# Target volume per atom of HfTiO4 (Cmmm) and the biaxial strain in the (001) plane that yields it

We search for the biaxial strain in the (001) plane at which the volume per atom of HfTiO4 (Cmmm) reaches 11.48 Å³ within 0.02 Å³, using SevenNet-l3i5 calculations in SevenNet 0.13.0. The available settings are limited to -1.6, -0.8, 0, +0.8 and +1.6 %.

Our starting point is +0.8 %, with a result of 11.83 Å³. So far the result is too high. From physics, stretching a crystal usually gives it more volume. This points to 0 %, and the run gives 11.71 Å³. The last two runs define a straight line that meets the target at about −1.53 %. We therefore calculate at −1.6 %, the nearest option, which gives 11.47 Å³. This satisfies the tolerance, and the search concludes.